For Li3P (P6_3/mmc), we look for the pressure that brings the density to 1.713 g/cm³, within 0.020 g/cm³. The runs are done with MACE-MPA-0 in MACE. Runs can only be done at 0, 3, 6, 9 and 12 GPa. Nothing in between is available.

A first run at 12 GPa gives a value of 1.798 g/cm³. The value so far is too high. Since pressure raises the density, the next run moves to 6 GPa, which gives 1.648 g/cm³.

A straight line through the last two runs reaches the target at about 8.6 GPa. The nearest available setting is 9 GPa, which gives 1.726 g/cm³. The target of 1.713 g/cm³ is met within the tolerance, and the search finishes after three runs.